The target for LaScB2O6 (R-3) is a volume per atom of 12.000 Å³, within 0.005 Å³. The setting to find is the strain along [11-20] under uniaxial stress, and MACE-MPA-0 calculations in MACE are used for it. Only a fixed set of settings can be run here: -1.5, -0.75, 0, +0.75 and +1.5 %.

A first run at 0 % comes out at 12.047 Å³. The value so far is too high. Since stretching a crystal usually gives it more volume, the next setting to try is -0.75 %. It gives 12.024 Å³. A linear estimate from the last two points puts the target near -1.53 %. We run the closest available setting, -1.5 %, and get 12.000 Å³. Close enough to the target of 12.000 Å³. The search ends after three runs.

All runs described above, in the order they were made:

| strain (%) | volume per atom (Å³) |
|---|---|
| 0 | 12.047 |
| -0.75 | 12.024 |
| -1.5 | 12.000 |